To find the pressure that brings the volume per atom of ZrHf (WC type) to 21.5 Å³ (within 0.1 Å³), a series of PBEsol calculations was run in Quantum ESPRESSO 7.5. Runs are available only at 0, 1.5, 3, 4.5 and 6 GPa.

Run 1 was made at 0 GPa and gave 22.1 Å³. Current result: too high. It is known that pressure lowers the volume per atom. That points to 1.5 GPa, which gives 21.8 Å³.

From the last two points, a linear estimate places the target at about 3.0 GPa. The run at 3 GPa, the closest setting, returns 21.5 Å³. This lies within tolerance of the target of 21.5 Å³, and the search ends after three runs.